**Which share of Sc replaced by Al gives ScN (rock salt) the required transverse speed of sound**

PBE calculations in VASP locate the share of Sc replaced by Al that gives ScN (rock salt) a transverse speed of sound of 7.1 km/s, within 0.1 km/s. The available runs cover 0, 25, 50, 75 and 100 % and no settings in between.

The search begins at 50 %, which gives 6.4 km/s. Too low. Since one point does not fix the direction, a second run at 75 % follows and yields 6.7 km/s. That moves toward the target but falls short, so we continue to 100 % and get 7.3 km/s. The available settings do not include one that hits the target. Settings 75 % and 100 % are adjacent and their results enclose 7.1 km/s, but both miss the tolerance. Setting 100 % gives the closer value, 7.3 km/s. A straight line through the two results crosses the target at about 92 %.